Picking from crystals of four elements by band gap

Among 10 crystals of four elements I want to find one with a band gap of 3.357 eV, within 0.100 eV. The band gap is computed with r2SCAN+D3(BJ) in VASP 6.6.1 for one candidate after another. These values rest on structures that had already been relaxed, using PBEsol rather than the present method.

The table below lists the mean atomic mass of each candidate, which is already known.

| candidate | structure | mean atomic mass (u) |
|---|---|---|
| AlGaInN3 | Imm2 | 42 |
| Na3SbAs2Br2 | Fmm2 | 63 |
| NaZnHBr2 | Pmmm | 50 |
| NaLiGa2S4 | I-4 | 37 |
| AlGaSbAs | R3m | 73 |
| AlGaInP3 | Imm2 | 51 |
| AlIn7Sb5P3 | P3m1 | 96 |
| MgCdSeS | P3m1 | 62 |
| Cs2NaGaCl6 | R-3m | 57 |
| Na3SbAs2I2 | Fmm2 | 74 |

Earlier results tell me that, for crystals of four elements, the band gap mostly goes down when the mean atomic mass goes up. This guides which candidate I try next. The first candidate is Na3SbAs2Br2. It gives 0.000 eV. Too low, then. I move to NaLiGa2S4, whose mean atomic mass is lower at 37 u, and get 3.381 eV. That meets the target 3.357 eV within the tolerance, so the search ends with this crystal.